Y2Ga8Co (P4/mmm): strain along [001] under uniaxial stress required for a given uniaxial stress

This report covers a search for the strain along [001] under uniaxial stress that gives Y2Ga8Co (P4/mmm) a uniaxial stress of 1.15 GPa within 0.20 GPa, based on MACE-MPA-0 calculations in MACE. Calculations are restricted to the settings -2, -1, +1 and +2 %.

At -2 %, the first calculation yields -2.28 GPa. Status: the value is too low. It is known that more stretching needs more tensile stress. Setting +1 % lies on the side this indicates, and its result is 1.04 GPa. This agrees with the target within tolerance, which ends the search.